Calculations with PET-OMat-S in UPET are carried out at several settings of pressure in order to determine where the lattice parameter c of Ni2Pd (P6_3/mmc) reaches 4.9396 Å, within 0.0040 Å. Runs can be carried out at 0, 2.5, 5 and 7.5 GPa only.

The search begins at 0 GPa, where the result is 5.0087 Å.

At this stage the result is too high. It is known that pressure usually shortens the lattice parameters. The search therefore moves to 2.5 GPa, where the calculated value is 4.9838 Å.

Fitting a straight line to the two most recent runs gives an estimate of about 6.9 GPa. The nearest setting that can be used is 7.5 GPa, where the result is 4.9382 Å.

The result matches the target within the tolerance, and the workflow stops after three runs.